It was to be determined at which pressure the volume per atom of Sr2RuSnO6 (I4/m) comes to 12.42 Å³ within 0.03 Å³. Calculations were performed with the unnamed code at the PBEsol level. For this search, computations are limited to the settings 0, 2.5, 5 and 10 GPa.

The search was started at 0 GPa. The result was 12.62 Å³.

So far the result is too high. It is known that pressure lowers the volume per atom. Accordingly, 2.5 GPa is chosen as the next setting, and 12.43 Å³ is obtained.

This lies within the tolerance, and the search is ended.